## Determination of the strain along [100] under uniaxial stress at which Ga3In2SbAs4 (I-4m2) attains a prescribed volume per atom

It is asked at which strain along [100] under uniaxial stress the volume per atom of Ga3In2SbAs4 (I-4m2) reaches 25.857 Å³, within 0.020 Å³. The question is answered by calculations with PET-OMAD-S in UPET 0.3.1. The settings open to calculation are restricted to -1, 0, +1 and +2 %.

The search is begun at 0 %, where 25.972 Å³ is obtained.

The value obtained so far is too high. Since stretching a crystal usually gives it more volume, the next run is made at −1 %, which gives 25.858 Å³.

The tolerance is thereby met, and no further runs are needed.